AlAgSe2 (I-42d): adjusting biaxial strain in the (110) plane to reach a required minimum optical phonon frequency

In this example, runs with PBE+D3(BJ) in CP2K are made at different settings of biaxial strain in the (110) plane until the minimum optical phonon frequency of AlAgSe2 (I-42d) lies within 0.70 cm⁻¹ of 21.71 cm⁻¹. The setting can take only the values -1.5, 0, +1.5 and +3 %, and each run uses one of these.

Starting at 0 %, the calculation gives 19.43 cm⁻¹.

The result falls short of the target, but from one run alone the direction of change is unknown. A second run at +1.5 % gives 22.19 cm⁻¹.

The result lies within the tolerance of the target value, and the search stops after two runs.

If the runs are interpolated, the setting that gives exactly 21.71 cm⁻¹ is about +1.24 %.